Target: a substitution energy of 0.74 eV, within 0.07 eV, among 11 gallium-doped crystals that contain silicon. Each candidate is calculated separately with SevenNet-0 in SevenNet. Earlier calculations give the following values of the change in volume per atom for the candidates.

```
candidate  crystal structure                      defect  change in volume (%)
Si2GeN4                   Pm  Ga-doped, cell of 28 atoms                  0.86
Si3Ge3N8                  R3  Ga-doped, cell of 28 atoms                  2.37
PdPtSi2               Pmc2_1  Ga-doped, cell of 32 atoms                  0.82
Si2Ge3Sn                P3m1  Ga-doped, cell of 24 atoms                 -2.19
HfCoNiSi2               C2/m  Ga-doped, cell of 30 atoms                  0.63
Ta5Si3                I4/mcm  Ga-doped, cell of 32 atoms                  0.35
WSiGe                   I4mm  Ga-doped, cell of 27 atoms                  0.06
Si2SnC3                 P3m1  Ga-doped, cell of 24 atoms                 -2.36
Hf3Si2                P4/mbm  Ga-doped, cell of 30 atoms                  0.54
Si7Ge                  P-43m  Ga-doped, cell of 32 atoms                  0.18
InCuSiSe4                I-4  Ga-doped, cell of 35 atoms                 -0.22
```

Earlier results for gallium-doped crystals that contain silicon show that those with a larger change in volume per atom mostly have a higher substitution energy. This guides the choice of candidates.

1. First, Ga-doped Hf3Si2 is calculated, giving 0.91 eV.
2. The value is above the target. The next candidate, Ga-doped Ta5Si3, has a smaller change in volume per atom (0.35 %) and gives 0.77 eV.

With a deviation from 0.74 eV inside the tolerance, this crystal is the one sought.